### Crystals of space group P2_1/c that contain oxygen: selection by transverse speed of sound

This search looks for a crystal among 8 crystals of space group P2_1/c that contain oxygen whose transverse speed of sound comes to 3.03 km/s, to within 0.03 km/s. Each is calculated in turn with MACE-MPA-0 in MACE. Earlier calculations supply volume per atom for all candidates, listed below.

```
candidate  volume per atom (Å³)
SrMgO4                    12.54
HfTaO4                    12.34
HfO2                      11.75
HfVO4                     11.55
ScNbO4                    11.26
VWO4                      11.66
TaFeO4                    11.51
HfNbO4                    12.54
```

Guide for the selection: in earlier results for crystals of space group P2_1/c that contain oxygen, volumes per atom and transverse speeds of sound mostly move in opposite directions.

First candidate: HfVO4. Transverse speed of sound: 3.68 km/s. This is too high, so a crystal with a larger volume per atom comes next: HfTaO4, whose volume per atom is 12.34 Å³. It gives 2.57 km/s. This lies below the target. A crystal with a smaller volume per atom is tried next: HfO2, at 11.75 Å³. The result is 3.05 km/s. This crystal meets the target within tolerance. The search stops here.